Screening of crystals that contain tungsten with respect to formation energy

A crystal with a formation energy of -0.41 eV/atom, within 0.02 eV/atom, was searched for among 13 crystals that contain tungsten. To this end, the formation energy was computed with SevenNet 0.13.0, using SevenNet-0, for one candidate at a time.

The table below summarizes the mean atomic mass of the candidates, which was known prior to the search.

| candidate | mean atomic mass (u) |
|---|---|
| TaW3 (Fm-3m) | 183.12 |
| Mn2AlW (Heusler) | 80.17 |
| HfNbW2Mo4 (P4/mmm) | 127.86 |
| Zr2Hf2TiWN6 (C2) | 71.26 |
| CoCuW8Si2 (P422) | 137.45 |
| PdPtW6 (P4/mmm) | 175.57 |
| WSi2 (I4/mmm) | 80.00 |
| PdWGe (P-62m) | 120.96 |
| ZrW3C2 (P6_3/mmc) | 111.13 |
| TaW (P2/m) | 182.39 |
| AlW3 (Fm-3m) | 144.63 |
| WSi2 (P6_422) | 80.00 |
| AlW2N3 (P-6m2) | 72.78 |

For crystals that contain tungsten, earlier results indicate that the formation energy is mostly higher when the mean atomic mass is higher. This relation was applied in selecting the candidates.

1. The first candidate was PdPtW6, for which a formation energy of -0.04 eV/atom was obtained.
2. A crystal with a lower mean atomic mass was required, since the result was too high. For HfNbW2Mo4, with 127.86 u, the calculation yielded -0.15 eV/atom.
3. The value being above the target, the next candidate was ZrW3C2, which has a lower mean atomic mass (111.13 u). It gave 0.02 eV/atom.
4. The result for ZrW3C2 moved away from the target, contrary to the rule of thumb, which indicates that the mean atomic mass is not the only factor. The search was nevertheless continued. Since the value exceeded the target, Zr2Hf2TiWN6, with a lower mean atomic mass of 71.26 u, was calculated next, yielding -1.43 eV/atom.
5. Since the value fell short of the target, WSi2 (I4/mmm), with a higher mean atomic mass of 80.00 u, was calculated next, yielding -0.41 eV/atom.

This crystal is therefore the one that was sought, and the search was ended.